I searched for the biaxial strain in the (100) plane at which the calculated band gap of InS (Pnnm) equals 1.064 eV within 0.020 eV. All runs used PBE+D2 in Quantum ESPRESSO 7.5. The structures used here had previously been relaxed with PBE. I could run the calculations only at the following settings: 0, +1.2, +2.4 and +3.6 %.

At 0 %, the first calculation yielded 1.512 eV. At the extreme setting used first, the result came out too high. This left settings on one side only, and the following run, at +2.4 %, gave 1.201 eV.

The last two runs, joined by a straight line, point to about +3.5 %. I therefore calculated at +3.6 % and obtained 1.066 eV. Since this value lies within the tolerance, no further runs were needed, and the search took three runs in total.